For Ga2TeSe (single layer), the strain along a shortest lattice vector under uniaxial stress is sought that brings the minimum direct gap to 1.10 eV, within 0.01 eV, using PBE calculations in FLEUR. Calculations are available only at 0, +1.5, +3 and +4.5 %.

The first run, at 0 %, gives 1.23 eV.

The opening run, at an extreme setting, gave too high a value. That leaves settings on a single side. Next is +3 %, with a result of 1.10 eV. This matches the target within the tolerance. The search ends here, after two runs.